Matching a required minimum direct gap within a set of crystals that contain germanium

Our goal is a crystal with a minimum direct gap of 5.22 eV, allowing 0.20 eV either way. There are 10 crystals that contain germanium to choose from, and each calculation, done with r2SCAN in GPAW 26.7.0, covers one of them. The atomic positions and cell shapes were taken from a relaxation with PBEsol. To guide the choice, we use the mean atomic mass, which is known for all candidates:

| candidate | structure | mean atomic mass (u) |
|---|---|---|
| RbGeI2Br | Cm | 98.4 |
| Sc2GeTe2Se2 | Imm2 | 82.2 |
| CsRbGe2Br6 | Pm | 84.3 |
| SiGe2Sn | I-42d | 73.0 |
| MgZnGeO3 | P3m1 | 35.1 |
| K2GeF6 | P-3m1 | 29.4 |
| TiGe2SnO6 | P4mm | 40.8 |
| Si4GeSn | Imm2 | 50.6 |
| Hf2GeN4 | R3m | 69.4 |
| GeO2 | P6_3/mmc | 34.9 |

For crystals that contain germanium, earlier results show the mean atomic mass and the minimum direct gap mostly moving in opposite directions, so a higher mean atomic mass suggests a smaller minimum direct gap. That guides our choice.

First up is MgZnGeO3, with a result of 1.24 eV.

Since the result is too low, K2GeF6 comes next. Its mean atomic mass of 29.4 u is lower. The calculation gives 6.99 eV.

A linear estimate from the last two results suggests a mean atomic mass of roughly 31.2 u. We take GeO2, whose mean atomic mass of 34.9 u is nearest, and get 3.57 eV.

The search ends without finding a suitable crystal. By our rule and the values computed so far, the mean atomic mass should lie between 29.4 u and 34.9 u, yet none of the remaining candidates falls there. The closest result was for GeO2, which gave 3.57 eV.